Nb3V2CN4 (Amm2): biaxial strain in the (010) plane needed for a given volume per atom

Looking for the biaxial strain in the (010) plane that gives Nb3V2CN4 (Amm2) a volume per atom of 10.882 Å³ (within 0.040 Å³). Using PET-MAD-S 1.6 in UPET 0.3.1. The available settings are 0, +1.5, +3 and +4.5 %. Nothing in between can be run.

At +1.5 % the value is 10.371 Å³.

The result is too low. From physics, stretching a crystal usually gives it more volume. So the search goes to +3 %. It gives 10.620 Å³.

A line through the last two points hits the target near +4.6 %. Closest option is +4.5 %. Got 10.871 Å³.

This is within the tolerance of the target. The search ends.